## Controlling the volume per atom of ZnHgTeSe (R3m) with the biaxial strain in the (10-10) plane

The question is at which biaxial strain in the (10-10) plane the volume per atom of ZnHgTeSe (R3m) reaches 28.5 Å³, within 0.1 Å³. I answered it with PET-MAD-S 1.6 calculations in UPET. Calculations can only be done at -4.5, -3, -1.5 and 0 %.

Starting at −3 %, the result is 28.1 Å³. So far the value is too low. The next setting follows from the fact that stretching a crystal usually gives it more volume, which points to −1.5 %. Its result is 28.5 Å³. That meets the target within the tolerance, and the search ends there.